Goal: among 8 crystals that contain silver, find one with a minimum direct gap of 2.6 eV (tolerance 0.1 eV). Each candidate is calculated separately in GPAW at the WC level. Before these calculations, all structures had been relaxed using HSE06. The mean atomic mass, already known, is listed for each candidate:

```json
[
  {"candidate": "AlGa3Ag4S8", "structure": "C2", "mean atomic mass (u)": 57.76},
  {"candidate": "SrAg2S2", "structure": "I4_1/amd", "mean atomic mass (u)": 73.50},
  {"candidate": "Al2Ag2TeSe3", "structure": "C2", "mean atomic mass (u)": 79.28},
  {"candidate": "Ga2Ag2TeSe3", "structure": "C2", "mean atomic mass (u)": 89.96},
  {"candidate": "InAgO2", "structure": "P6_3/mmc", "mean atomic mass (u)": 63.67},
  {"candidate": "AlGa3Ag4Te8", "structure": "C2", "mean atomic mass (u)": 105.53},
  {"candidate": "AlAgO2", "structure": "P6_3/mmc", "mean atomic mass (u)": 41.71},
  {"candidate": "ScAgO2", "structure": "P6_3/mmc", "mean atomic mass (u)": 46.21}
]
```

Guide for the choice: in earlier results for crystals that contain silver, a higher mean atomic mass mostly comes with a smaller minimum direct gap.

Run 1 is Al2Ag2TeSe3. Result: 1.0 eV.

The result lies below the target. The next candidate therefore has a lower mean atomic mass: AlAgO2, at 41.71 u, which gives 2.6 eV.

Match found. The search ends with this crystal.